**Search among crystals of space group P-3m1 that contain nitrogen for a target elastic constant C12**

The aim is to find, among 12 crystals of space group P-3m1 that contain nitrogen, a crystal whose elastic constant C12 is 186 GPa within 8 GPa. Each candidate is calculated in turn with MACE-MPA-0 in MACE.

The table below gives the formation energy of each candidate. All values come from earlier calculations.

```json
[
  {"candidate": "HfW2MoN4", "formation energy (eV/atom)": -0.4996},
  {"candidate": "CrW2MoN4", "formation energy (eV/atom)": -0.3471},
  {"candidate": "Sc5AlN6", "formation energy (eV/atom)": -1.8127},
  {"candidate": "Ti2MoN3", "formation energy (eV/atom)": -1.2493},
  {"candidate": "Hf5NbN6", "formation energy (eV/atom)": -1.6916},
  {"candidate": "WMo3N4", "formation energy (eV/atom)": -0.3720},
  {"candidate": "Zr3HfRu2N6", "formation energy (eV/atom)": -0.7920},
  {"candidate": "YSc5N6", "formation energy (eV/atom)": -1.8946},
  {"candidate": "VMo3N4", "formation energy (eV/atom)": -0.5674},
  {"candidate": "Sc5InN6", "formation energy (eV/atom)": -1.5763},
  {"candidate": "Sc5GaN6", "formation energy (eV/atom)": -1.6404},
  {"candidate": "ZrHfRuN3", "formation energy (eV/atom)": -0.9851}
]
```

Earlier results are available for crystals of space group P-3m1 that contain nitrogen. They show that the elastic constant C12 mostly rises with the formation energy, so a higher formation energy points to a higher elastic constant C12. This guides the selection.

1. The first calculation, for Sc5AlN6, gives 113 GPa.
2. Since the value is too low, Ti2MoN3 is taken next for its higher formation energy of -1.2493 eV/atom. The result is 184 GPa.

The crystal therefore meets the target. No further candidates were examined.